**Finding the biaxial strain in the (001) plane that gives Ba3In2O6 (I4/mmm) a chosen band gap**

The aim here is to find the biaxial strain in the (001) plane that gives Ba3In2O6 (I4/mmm) a band gap of 1.382 eV within 0.004 eV. All calculations were done with r2SCAN in VASP. Only -2.4, -1.6, -0.8 and 0 % can be used as settings.

Starting at 0 %, I obtain 1.348 eV. The value from the first run, taken at an end of the range, was too low. The settings left to try all lie on the same side of it. Of these, -1.6 % is next, with a result of 1.410 eV.

A linear estimate from the last two points gives about -0.88 %, so I chose the nearest available setting, -0.8 %. This yields 1.380 eV. That is close enough to the target of 1.382 eV, and no further runs were needed.